For Mg2SiGeN4 (Pc), which pressure gives a minimum direct gap of 3.806 eV? A result within 0.020 eV counts. We find out with PBE in VASP. The geometry of each crystal was relaxed earlier, using PBEsol. Pick from 0, 2.5, 5 and 10 GPa. Those are the only settings we can run.

First run: at 0 GPa, we get 3.690 eV.

The first run sat at one end of the settings, and the value was too low. There is nowhere to go but the other way. So the next run uses 2.5 GPa, which gives 3.797 eV.

This is close enough to the target of 3.806 eV, and we stop after two runs.